Here the question is at what biaxial strain in the (110) plane the maximum zone-centre phonon frequency without LO shift of AgGaS2 (I-42d) comes to 345.0 cm⁻¹ within 2.0 cm⁻¹, and it is answered by r2SCAN calculations run in the unnamed plane-wave code. At -3, -1.5, 0, +1.5 and +3 %, and at no other setting, runs could be performed.

Starting at 0 %, the calculation yields 358.9 cm⁻¹. To see which way to move from a value that is too high, the setting is changed to +3 %, where the result is 345.6 cm⁻¹. The result meets the target of 345.0 cm⁻¹ within the tolerance, which ends the search.